**Search among crystals of 5 elements for a specified estimated Vickers hardness**

Using UPET 0.3.1 with PET-OMAD-S, 14 crystals of 5 elements are screened one at a time for an estimated Vickers hardness of 4.8 GPa, within 0.1 GPa.

The table below lists the bulk modulus of each candidate, taken from earlier calculations.

```
candidate      structure  bulk modulus (GPa)
Ga3In3SbAs2P3         Cm                59.0
AlGaIn4As2P4          Cm                64.5
AlGaIn8As4P6          P1                62.0
AlGa2InSbAs3          Cm                57.3
AlGa2In2SbAs4         Cm                56.2
AlIn7Sb3As2P3         Pm                53.0
Al4GaIn3As2P6         Cm                71.3
Al4GaInAs2P4          C2                74.3
In2B2SbAs2P           C2                83.6
AlGa2InSbAs3        Pmm2                56.7
AlGaIn4AsP5           Cm                67.7
Al2GaIn2Sb4As         C2                48.8
AlGa3InAs3P2          Cm                67.1
Al2In4Sb2AsP3         Cm                58.4
```

Guided by earlier results for crystals of 5 elements, where a higher bulk modulus mostly came with a higher estimated Vickers hardness, the search picks candidates accordingly. Starting with In2B2SbAs2P gives an estimated Vickers hardness of 7.1 GPa. Next, Ga3In3SbAs2P3, picked for its lower bulk modulus of 59.0 GPa because the last value was too high. It returns 4.3 GPa. Drawing a straight line through the last two points places the target near a bulk modulus of 63.4 GPa. AlGaIn4As2P4 (64.5 GPa) is nearest among those left and gives 4.8 GPa. That matches the target of 4.8 GPa, and the search ends after three runs.